# Searching among crystals of four elements for a given transverse speed of sound

The search concerns 12 crystals of four elements. The aim is to find one with a transverse speed of sound of 3.26 km/s ± 0.08 km/s, calculating the candidates one at a time with MACE-MPA-0 in MACE. The mean atomic mass of each candidate is already known and is listed below.

```
candidate,structure,mean atomic mass (u)
ScAlGa2O6,R3,31
LuScAs2O8,I-4m2,41
Zn2HgSeS2,P3m1,79
MnAgPtPb,F-43m,141
Al7Rh3WMo,P312,65
MgZn4SeS4,R3m,49
AgSnTeSe,R3m,108
SrCaZnN2,Cmcm,44
Ga2In3AsN4,R3m,61
PdPt3SiGe3,Pm,117
In2BAsP2,Imm2,63
Ca8MgCdSe10,P3m1,62
```

Earlier results for crystals of four elements show that those with a higher mean atomic mass mostly have a lower transverse speed of sound. This guides the choice. Starting with MnAgPtPb, the result is 0.89 km/s. The value lies below the target. Next comes MgZn4SeS4, which has a lower mean atomic mass, namely 49 u, and gives 2.69 km/s. Since the value is too low, the search moves to a lower mean atomic mass. ScAlGa2O6, with 31 u, gives 4.10 km/s. A straight line through the two most recent points reaches the target at a mean atomic mass of roughly 42 u. The nearest candidate left is LuScAs2O8, at 41 u, and its result is 3.44 km/s. Joining the last two results by a straight line gives a mean atomic mass of about 44 u for the target. SrCaZnN2, whose mean atomic mass is 44 u, is the nearest remaining choice and gives 2.94 km/s. The search ends without a match. From the results so far and the rule guiding the search, the wanted crystal should have a mean atomic mass between 41 u and 44 u. None of the untried candidates falls in that interval. The closest result was that of LuScAs2O8, at 3.44 km/s.